In this example, the biaxial strain in the (111) plane is sought at which the density of Ir (fcc) reaches 23.064 g/cm³, within 0.040 g/cm³. The question is answered by calculations with LDA in VASP. It should be kept in mind that runs are possible at -0.75, 0, +0.75 and +1.5 % and at no other settings.

A value of 22.593 g/cm³ is found in the first run, which is made at +0.75 %. So far the result is too low. It is known that stretching a crystal usually lowers its density. Accordingly, -0.75 % is tried next, and 23.084 g/cm³ is obtained.

The required accuracy has been reached, and the search is finished with two runs. For exactly 23.064 g/cm³, a setting of about -0.689 % would be needed, if the runs are interpolated.